# The biaxial strain in the (010) plane that brings ZrTiO4 (Cm) to a chosen in-plane stress

At what biaxial strain in the (010) plane does the in-plane stress of ZrTiO4 (Cm) reach 2.868 GPa, within 0.700 GPa? Calculations with PET-MAD-S 1.6 in UPET answer the question. Runs were possible at a fixed set of values, namely -2.4, -1.2, +1.2 and +2.4 %.

At +2.4 %, the first calculation yields 6.124 GPa. A known effect guides the next step: more stretching needs more tensile stress. The value so far is too high. So the search moves to +1.2 %. That run gives 3.304 GPa. It lies within the tolerance of the target. No further run is needed.